Task: find the biaxial strain in the (010) plane at which NbW2MoSi8 (P2/m) has a mean nearest-neighbour distance of 2.613 Å ± 0.001 Å, using PET-MAD-S 1.6 in UPET 0.3.1. Runs can be done only at 0, +0.75, +1.5 and +2.25 %.

At 0 %, the first result is 2.601 Å. The current result is too low. Because stretching a crystal usually moves its atoms apart, the step goes to +1.5 %. It gives 2.622 Å. A straight line through the last two results points to roughly +0.86 %. We take +0.75 %, the nearest setting available, and get 2.613 Å. The result is close enough to 2.613 Å, and the search ends here.